Search over biaxial strain in the (11-20) plane for Y (hcp): the density of states near the Fermi level should come to 2.003 states/eV per atom within 0.006 states/eV per atom. Calculations: PBEsol+SOC, Elk. The calculations used structures previously relaxed with PBEsol. Only the settings -1.5, -0.75, 0, +0.75 and +1.5 % are open for runs.

Initial setting 0 % gives 1.950 states/eV per atom. This is too low, but one point gives no direction. Trying −1.5 %, which gives 1.895 states/eV per atom. Drawing a straight line through the last two results gives about +1.45 %. +1.5 % is the nearest setting and yields 2.007 states/eV per atom. That lies close enough to the target of 2.003 states/eV per atom, and the search stops here after three runs.